Selecting from crystals that contain silicon by formation energy

Among 14 crystals that contain silicon, we look for a formation energy of -0.586 eV/atom, allowing a tolerance of 0.090 eV/atom. The formation energy is computed with PBEsol in GPAW, one candidate at a time.

As a starting point, the table below gives the volume per atom of each candidate, taken from earlier calculations.

\begin{tabular}{lrr}
\hline
candidate & structure & volume per atom (Å³) \\
\hline
Si5SnN8 & Pm & 11.40 \\
ZrSi4Ge4C & Cm & 19.24 \\
Ru2SiGe & Pmn2\_1 & 13.90 \\
NbIr2MoSi2 & Pmc2\_1 & 14.33 \\
Ti2TaSiC2 & P3m1 & 12.08 \\
PtIrSi2 & Pmc2\_1 & 14.53 \\
PtSi5SnC5 & P3m1 & 12.34 \\
HfMo2SiC4 & P3m1 & 12.74 \\
Si2GeSnO8 & P2/m & 9.31 \\
TiVSi2Ge2 & C2 & 14.03 \\
Ta3SiGe4 & P-43m & 23.89 \\
Pd2SiGe & P2\_1/m & 15.23 \\
Si5Ge6Sn & Pmm2 & 22.46 \\
SiGeO4 & P2 & 13.22 \\
\hline
\end{tabular}

Earlier results for crystals that contain silicon show that those with a larger volume per atom mostly have a higher formation energy. This tendency guides the choice among the candidates.

1. The search begins with Ti2TaSiC2. Its formation energy is -0.848 eV/atom.
2. With the result below the target, we continue with SiGeO4, whose volume per atom is larger at 13.22 Å³. It gives -2.186 eV/atom.
3. The result for SiGeO4 moved away from the target, against the rule of thumb, so the volume per atom is not all that counts. The search continues. With the result below the target, we continue with Si5Ge6Sn, whose volume per atom is larger at 22.46 Å³. It gives 0.048 eV/atom.
4. A straight line through the last two results puts the target at a volume per atom of about 19.84 Å³. Of the crystals left, ZrSi4Ge4C comes nearest, with 19.24 Å³, and gives 0.196 eV/atom.
5. With ZrSi4Ge4C, the value moves away from the target rather than toward it, showing that the volume per atom is not the only factor. The search goes on. Since the result is too high, the next candidate should have a smaller volume per atom. We choose Pd2SiGe, with 15.23 Å³, and obtain -0.565 eV/atom.

With this result, the crystal sought has been found, after five runs in total.